Target Debye temperature among crystals that contain barium

The search covers 12 crystals that contain barium and looks for a Debye temperature of 224.0 K within 10.0 K. Each candidate is calculated in turn with PBEsol in GPAW 26.7.0. The following mean nearest-neighbour distances come from earlier calculations on the candidates.

| candidate | structure | mean nearest-neighbour distance (Å) |
|---|---|---|
| BaSrHf2O6 | P4/mmm | 2.23 |
| BaCa3 | Fm-3m | 3.85 |
| Ba2SnS3 | P-3m1 | 3.06 |
| Ba3As2S8 | P-3m1 | 2.38 |
| BaPd2 | cubic Laves | 2.97 |
| BaSrPb4 | P2/m | 3.17 |
| BaCl2 | fluorite | 3.14 |
| BaSrZnTeO6 | F-43m | 2.13 |
| Ba2WMoO6 | Fm-3m | 2.16 |
| Ba3PbS4 | Pm-3m | 3.13 |
| Ba2SrSO6 | Fm-3m | 2.01 |
| BaS2 | C2/c | 2.45 |

For crystals that contain barium, the Debye temperature is mostly lower where the mean nearest-neighbour distance is larger, according to earlier results. The next candidate is chosen on this basis.

Starting with BaSrHf2O6, the result is 494.8 K. The result lies above the target, so the search moves to a larger mean nearest-neighbour distance. BaSrPb4, at 3.17 Å, gives 141.9 K. The last two results give a linear estimate of about 2.95 Å for the mean nearest-neighbour distance, so BaPd2, at 2.97 Å, is next. It gives 225.7 K. This is the crystal being looked for. The search ends after three runs.